For ZrHf2SeS5 (P3m1), we search for the biaxial strain in the (0001) plane that gives a density of 5.69 g/cm³ within 0.01 g/cm³, using r2SCAN+D3(BJ) in VASP. For this question, the data set offers runs at -1.5, -0.75, 0, +0.75 and +1.5 % and nowhere else.

We start at 0 % and obtain 5.56 g/cm³. The value so far is too low. Since stretching a crystal usually lowers its density, the search moves to −0.75 %, which gives 5.62 g/cm³. The last two runs, joined by a straight line, point to about −1.62 %. The closest available setting, −1.5 %, gives 5.69 g/cm³. That matches the target of 5.69 g/cm³ within the tolerance, and the search ends after three runs.